The search covers 12 crystals that contain carbon for a band gap of 1.2 eV ± 0.2 eV. Each candidate is calculated separately with PBEsol+D3 in SIESTA.

For each candidate, the mean nearest-neighbour distance is available from earlier calculations. The values are as follows.

```
candidate	mean nearest-neighbour distance (Å)
Si5C3 (P-43m)	1.9898
MgCO3 (R-3c)	1.4573
K2CaC2O6 (R-3m)	1.6621
CO2 (C2/c)	1.3781
Na3AgC2O6 (P-6m2)	1.6820
SnH5CI3N2 (Amm2)	1.6898
SnH5CI2BrN2 (Pm)	1.6516
SrCO3 (R-3c)	1.5397
SiSnC2 (R3m)	1.9558
NaAg3C2O6 (P-3m1)	1.6907
SnH5CIBr2N2 (Pm)	1.6133
SiC (zinc blende)	1.8913
```

Earlier results for crystals that contain carbon show that those with a larger mean nearest-neighbour distance mostly have a smaller band gap. This guides the choice of the next candidate.

Candidate one, SnH5CI3N2, yields 0.3 eV.

The result is below target. Next is SnH5CIBr2N2, with a smaller mean nearest-neighbour distance of 1.6133 Å, giving 1.1 eV.

With this result inside the tolerance, this crystal is the answer. The search ends.